Using VASP with r2SCAN, runs at several settings were made to find the thickness of a film with (100) faces at which the minimum direct gap of ZnCd2Se2S (I-4m2) is 2.379 eV, within 0.030 eV. Only the settings 4.2, 6.3, 8.4 and 10.5 Å were available for the runs.

The first run, at 10.5 Å, gives 1.829 eV. A value below the target was obtained in the first run, which used a setting at one end of the range. The search is therefore continued on the one remaining side, with 6.3 Å. The result is 1.996 eV. Because the last step was in the right direction but too small, 4.2 Å was tried next, further along, and it gives 2.376 eV. That is within the tolerance, so this run concluded the search.